Using LDA in GPAW, we calculate the band gap of 10 crystals of space group P3m1 one by one until one reaches 1.231 eV within 0.090 eV. Structures come from an earlier relaxation with r2SCAN.

Each candidate's mean atomic mass is known beforehand:

| candidate | mean atomic mass (u) |
|---|---|
| In3Cu | 102.0 |
| Ta4GeSnC4 | 96.3 |
| AlGa7N8 | 39.2 |
| ZrHfAlN3 | 56.5 |
| MgCd2Te2Se | 97.2 |
| AlGa2AsP2 | 50.5 |
| MgZn2Se2S | 57.5 |
| Si3CO8 | 18.7 |
| AlB3P2N2 | 18.7 |
| Si5Ge5Pb2 | 76.5 |

For crystals of space group P3m1, earlier results link a higher mean atomic mass mostly to a smaller band gap. The next candidate is chosen accordingly.

The first candidate is Ta4GeSnC4, with a band gap of 0.000 eV.

This is too low, so next is a crystal with a lower mean atomic mass: Si5Ge5Pb2, with 76.5 u. It gives 0.000 eV.

The result is below the target, so the next candidate has a lower mean atomic mass. AlGa2AsP2, at 50.5 u, gives 1.232 eV.

This crystal fits the target within tolerance, so the search stops here.